Finding the pressure that gives Ti6NbN7 (R-3m) its target density

Goal: find the pressure at which the density of Ti6NbN7 (R-3m) reaches 5.96 g/cm³, within 0.01 g/cm³. We run PET-OMat-S calculations in UPET. We can run the calculations only at 0, 3, 6 and 9 GPa.

The run at 0 GPa gives 5.78 g/cm³. So far the value is too low, and pressure raises the density. This points to 3 GPa as the next setting. It gives 5.84 g/cm³. From the last two runs a straight line gives roughly 9.0 GPa. We take 9 GPa as the nearest setting. Result: 5.96 g/cm³. The result falls within the tolerance, and the search ends.